Which of 11 crystals of space group Pm-3m has a volume per atom of 29.9 Å³, within 0.8 Å³? To answer this, the volume per atom was calculated one candidate at a time using PBE+D3 in CP2K.

Each candidate is listed below together with its mean atomic mass, which was known in advance.

```
candidate  mean atomic mass (u)
Te                        127.6
Ca3MgO4                    26.1
Sr3GeO                     70.3
Li3ClO                     14.5
Sn                        118.7
Mg3ZnO4                    25.3
Mg3ZnSe4                   56.8
AlIn3N4                    53.4
Si                         28.1
Mg3ZnS4                    33.3
Sb                        121.8
```

Earlier results for crystals of space group Pm-3m show that those with a higher mean atomic mass mostly also have a larger volume per atom, and this trend was used to guide the choice of candidates. The first candidate is Sr3GeO, whose volume per atom comes out as 26.1 Å³. The result is too low, which points to a higher mean atomic mass. The next candidate is therefore Sn, with a mean atomic mass of 118.7 u, and it gives 29.6 Å³. Since this result lies within the tolerance, this crystal is the one being looked for, and the search was complete after two runs.